The question is at which strain along [001] under uniaxial stress the density of LaP (rock salt) reaches 5.337 g/cm³, within 0.006 g/cm³. Calculations with PBEsol in the unnamed code provide the answer. Only the settings -1.5, -0.75, 0, +0.75 and +1.5 % can be examined, as the runs are restricted to these values.

At 0 %, the initial run yields 5.280 g/cm³. Because stretching a crystal usually lowers its density, a result that is too low points to the side of the range where -0.75 % lies, and the run at that setting gave 5.310 g/cm³.

Drawing a straight line through the last two points suggests a setting of about -1.43 %. The calculation at -1.5 %, the nearest possible value, gives 5.340 g/cm³. That result falls within the tolerance, which brought the search to an end.